**Selecting from crystals that contain caesium by formation energy**

This search goes through 16 crystals that contain caesium, calculating the formation energy of each in turn with SCAN in VASP, until one reaches -2.211 eV/atom within 0.100 eV/atom.

For guidance, the known mean atomic mass of each candidate appears in the following table.

```
candidate         structure  mean atomic mass (u)
CsCdBr3    cubic perovskite                 97.01
CsCdF3     cubic perovskite                 60.46
CsFeMo2O8             P-3m1                 42.39
CsAu3Te2              P-3m1                163.17
CsHgBr3    cubic perovskite                114.64
CsHgF3     cubic perovskite                 78.10
CsMo2BiO8             P-3m1                 55.15
Cs3Sr            Cu3Au type                121.59
CsAu3S2               P-3m1                131.32
CsLaTa2O6             Fm-3m                 72.97
CsGeI2Br             P4/mmm                107.85
CsCaBr3    cubic perovskite                 82.54
CsPbI3     cubic perovskite                144.16
CsPbI2Br             P4/mmm                134.76
CsCaF3     cubic perovskite                 46.00
Cs2PtF6               P-3m1                 63.88
```

For crystals that contain caesium, a higher mean atomic mass has mostly gone with a higher formation energy in earlier results. The choice is guided by that.

1. Starting with Cs3Sr gives 0.137 eV/atom.
2. Above target, so the search moves to a lower mean atomic mass: CsFeMo2O8 at 42.39 u gives -2.143 eV/atom.

This is the crystal that was looked for. It meets -2.211 eV/atom, and the search needed two runs.